This search uses AM05 in SIESTA to find out at which biaxial strain in the (001) plane the strain normal to the plane of RuSi (CsCl type) comes to -0.41 %, within 0.09 %. Runs can be done only at -1.6, -0.8, +0.8 and +1.6 %, and at no other settings.

First up is +1.6 %, giving -0.83 %. The current value is too low. It is known that a crystal that is stretched in a plane usually gets thinner across it, so -0.8 % is the sensible next setting. It gives 0.51 %. Drawing a straight line through the last two results puts the target near +0.85 %. We run the nearest available setting, +0.8 %, and get -0.44 %. Close enough to -0.41 %, so no further runs are needed.